Calculations with PBE+rVV10L in VASP were run for Ta3Pt5W2 (P4/mmm) to find the biaxial strain in the (001) plane giving a volume per atom of 15.70 Å³, within 0.02 Å³. The available settings were -2.25, -1.5, -0.75 and 0 %, and no runs were made at other values.

Starting at 0 %, the calculation returned 15.95 Å³.
The value at that point was too high. Since stretching a crystal usually gives it more volume, the next run used -1.5 %, which gave 15.69 Å³.
With this result inside the tolerance, the search was complete after two runs.
From interpolation between the runs, the setting for exactly 15.70 Å³ was estimated at about -1.442 %.